**Tuning CsLiPb2Cl6 (P4/mmm) to a chosen lattice parameter c by varying the pressure**

The question here is at which pressure the lattice parameter c of CsLiPb2Cl6 (P4/mmm) reaches 10.8699 Å, within 0.0200 Å. We answer it with PET-OMat-S calculations in UPET. Runs can be done at 0, 1.5, 3, 4.5 and 6 GPa, but not at any setting in between or beyond.

A first calculation at 0 GPa yields 11.3982 Å.

The value we have is too high, and we know that pressure usually shortens the lattice parameters. That points us to 1.5 GPa. This run gives 11.1837 Å.

A linear estimate from the last two runs points to about 3.7 GPa. We use 3 GPa, the nearest setting we can run, and obtain 11.0384 Å.

A straight line through the last two runs reaches the target at about 4.7 GPa. The nearest available setting is 4.5 GPa, which gives 10.9364 Å.

From a straight line through the two latest results, the target should be reached at about 5.5 GPa. Running at 6 GPa, the nearest option, gives 10.8759 Å.

This result is close enough, so no further runs are needed.